At which biaxial strain in the (001) plane does the volume per atom of NiCu2 (I4/mmm) come to 11.47 Å³? We accept results within 0.01 Å³. The calculations use PBE in the unnamed plane-wave code. The runs are limited to -0.8, 0, +0.8 and +1.6 %.

At 0 %, the first run gives 11.52 Å³. It is known that stretching a crystal usually gives it more volume. The current value is too high, so the next setting was -0.8 %. This run gave 11.47 Å³. That is close enough to the target of 11.47 Å³. The search stops here.